**Screening films that contain indium by surface energy**

The search covers 9 films that contain indium and seeks a surface energy of 0.455 J/m², within 0.030 J/m², using r2SCAN in the unnamed plane-wave code for one candidate after another. The table below lists the mean nearest-neighbour distance for each candidate, taken from earlier calculations.

| candidate | crystal structure | film | mean nearest-neighbour distance (Å) |
|---|---|---|---|
| AlGa2In3P6(100) | C2 | 12.0 Å | 2.40 |
| AlIn2SbP2(100) | I4mm | 3.7 Å | 2.43 |
| Al2Ga2InSb5(11-20) | R3m | 4.4 Å | 2.63 |
| GaInBiAs(11-20) | R3m | 11.0 Å | 2.56 |
| Sc4InN5(110) | I4/mmm | 9.1 Å | 2.20 |
| Al2In3As5(11-20) | R3m | 6.3 Å | 2.53 |
| Al3In3SbAs3P2(10-10) | P31m | 18.6 Å | 2.47 |
| Al2In2PN3(010) | Cm | 7.0 Å | 1.96 |
| InTlS2(100) | I4/mcm | 7.7 Å | 2.68 |

Among films that contain indium, a larger mean nearest-neighbour distance mostly goes with a lower surface energy, according to earlier results. The search uses this to choose candidates.

The search starts with Al3In3SbAs3P2(10-10), whose surface energy comes out at 0.611 J/m². The value is too high, so Al2In3As5(11-20), with a larger mean nearest-neighbour distance of 2.53 Å, comes next and gives 0.676 J/m². Al2In3As5(11-20) moves the result away from the target, which shows that the mean nearest-neighbour distance alone does not decide the outcome. Since the value lies above the target, the search picks InTlS2(100), whose mean nearest-neighbour distance of 2.68 Å is larger. It gives 0.210 J/m². The last two results, joined by a straight line, point to a mean nearest-neighbour distance of about 2.60 Å. Al2Ga2InSb5(11-20) (2.63 Å) lies nearest and gives 0.448 J/m². This crystal meets the target of 0.455 J/m², so no further candidate follows.